# Searching crystals of space group I4/mmm for a wanted Debye temperature

Among 10 crystals of space group I4/mmm, the one with a Debye temperature of 461.33 K is to be found, to within 10.00 K. The candidates are calculated one at a time in the unnamed plane-wave code with PBEsol. Before the search is started, the known values of volume per atom for the candidates are listed, taken from earlier calculations.

| candidate | volume per atom (Å³) |
|---|---|
| Cu2PbS2 | 17.26 |
| CrRe2MoO12 | 12.84 |
| ThOs2Ge2 | 18.03 |
| NbRu2 | 14.86 |
| Ti2Ta3 | 17.09 |
| Sr2AlO4 | 12.64 |
| Bi2SeO2 | 18.24 |
| YNi2Si2 | 14.55 |
| NbAl5Ni2 | 13.74 |
| Ba2CaNb4PbO12 | 13.21 |

Among crystals of space group I4/mmm, a larger volume per atom has mostly been found together with a lower Debye temperature in earlier results. The search is guided by this rule. First, Ti2Ta3 is calculated, and a value of 201.77 K is found. The result lies below the target. For this reason Ba2CaNb4PbO12 is taken next, as its volume per atom is smaller (13.21 Å³). A value of 457.28 K is obtained. With this crystal the target is reached, so no further candidates need to be calculated.